Calculations with PBEsol in ABINIT 10.8.3, performed for one candidate at a time, were used to find which of 11 crystals that contain tin has a band gap of 1.61 eV, within 0.10 eV. Structural relaxation had been carried out beforehand with PBE.

The mean atomic mass of each candidate is already known and listed below.

```json
[
  {"candidate": "SiSn3C4 (P-43m)", "mean atomic mass (u)": 54},
  {"candidate": "TiSnPb2O6 (I4/m)", "mean atomic mass (u)": 68},
  {"candidate": "SiGe4Sn3 (P3m1)", "mean atomic mass (u)": 84},
  {"candidate": "Ba2SnO4 (I4/mmm)", "mean atomic mass (u)": 65},
  {"candidate": "SnSiO4 (F-43m)", "mean atomic mass (u)": 35},
  {"candidate": "Si10GeSn4C (Pm)", "mean atomic mass (u)": 53},
  {"candidate": "MnRuSn4 (I422)", "mean atomic mass (u)": 105},
  {"candidate": "Sr2TiSnO6 (I4/m)", "mean atomic mass (u)": 44},
  {"candidate": "SiSn (R-3m)", "mean atomic mass (u)": 73},
  {"candidate": "Sr3HfSn2O9 (P4/mmm)", "mean atomic mass (u)": 55},
  {"candidate": "TiFeSn (half-Heusler)", "mean atomic mass (u)": 74}
]
```

In earlier results for crystals that contain tin, those with a higher mean atomic mass were mostly found to have a smaller band gap, and the candidates were selected accordingly. For SiSn, the first candidate, the calculated band gap is 0.00 eV. Next, Sr2TiSnO6 was chosen for its lower mean atomic mass of 44 u, since the previous value was too low. It yields 2.80 eV. Assuming a linear relation between the last two points, the target corresponds to a mean atomic mass of roughly 56 u. Among the candidates left, Sr3HfSn2O9 is closest at 55 u, and it yields 1.55 eV. No other candidates were needed, because this crystal meets the target of 1.61 eV within the tolerance.